This section searches 9 crystals that contain niobium for one whose formation energy is -0.80 eV/atom, within 0.02 eV/atom. Each candidate is calculated separately with r2SCAN+D3(BJ) in GPAW 26.7.0. The candidates and their known mean atomic mass are listed below.

| candidate | structure | mean atomic mass (u) |
|---|---|---|
| Nb2W2Te2SeS5 | Pm | 87.33 |
| TaNb3S8 | P-6m2 | 59.68 |
| Zr3NbSe8 | Pmm2 | 83.20 |
| NbW3Te6Se2 | Pm | 130.66 |
| Nb3MoSeS7 | P3m1 | 56.50 |
| ZrNb3S8 | P-3m1 | 52.20 |
| NbSe2 | P6_3/mmc | 83.62 |
| Nb2W2Te3S5 | Pm | 91.38 |
| NbMoSe2S2 | Pm | 68.49 |

Previous results for crystals that contain niobium show mean atomic mass and formation energy rising together in most cases, those with a higher mean atomic mass having a higher formation energy. This was used to direct the search.

The first calculation, for Zr3NbSe8, yields a formation energy of -1.28 eV/atom. This result is too low, so a crystal with a higher mean atomic mass is taken next: NbW3Te6Se2, with 130.66 u. It gives -0.31 eV/atom. Since the result is too high, Nb2W2Te2SeS5 is chosen next for its lower mean atomic mass of 87.33 u. Its calculated value is -0.87 eV/atom. The straight line through the two latest results indicates a mean atomic mass of about 92.75 u. Among those left, Nb2W2Te3S5, at 91.38 u, is nearest. It yields -0.81 eV/atom. As the result lies within the tolerance, the search ended with this crystal.